The aim is to find the share of Ti replaced by Zr that gives TiSiGe (Fdd2) a lattice parameter b of 8.712 Å, within 0.006 Å. This is worked out with a series of calculations using r2SCAN+D3(BJ) in the unnamed plane-wave code. The possible settings are 0, 8.33, 12.5 and 25 %. Runs at other values are not an option.

A first calculation at 0 % yields 8.600 Å. The opening run sat at one end of the range of settings, and its value was too low. With only one direction left to explore, we move to 12.5 %, which produces 8.659 Å. On a straight line through the last two points, the target sits at about 23.7 %. The closest setting available is 25 %, with a result of 8.710 Å. With this result inside the tolerance, the search is complete after three runs.